### Search among sheets that contain selenium for a crystal with the wanted energy above the bulk

This search goes through 10 sheets that contain selenium one at a time, calculating the energy above the bulk with PBEsol+D3(BJ) in SIESTA, until one reaches 0.72 J/m² within 0.01 J/m².

From earlier work, the layer spacing of each candidate is as follows.

| candidate | form | layer spacing (Å) |
|---|---|---|
| Sb2As2Te5Se | 2 layers | 9.567 |
| GaSe | 3 layers | 7.837 |
| SnSeS | 2 layers | 5.626 |
| SnSe2 | 2 layers | 5.735 |
| Bi2Se3 | 2 layers | 9.303 |
| Ga2In2TeSe3 | 2 layers | 8.146 |
| BiSbTe2Se | 3 layers | 9.633 |
| HgPbTeSe | 2 layers | 8.135 |
| In4TeSe2S | 2 layers | 8.295 |
| BiSbSe3 | 2 layers | 9.302 |

For sheets that contain selenium, earlier data show a higher energy above the bulk mostly accompanying a larger layer spacing. That trend informs which candidate comes next.

We begin with BiSbTe2Se. Its energy above the bulk is calculated as 0.91 J/m². Too high. Moving to a smaller layer spacing, we try GaSe (7.837 Å), which gives 0.49 J/m². The value falls short, so we pick Sb2As2Te5Se, with a larger layer spacing of 9.567 Å. Result: 0.84 J/m². A straight line through the last two results puts the target at a layer spacing of about 8.974 Å. Of those left, BiSbSe3 (9.302 Å) is nearest, and it gives 0.71 J/m². That matches the target of 0.72 J/m². Search closed after four runs.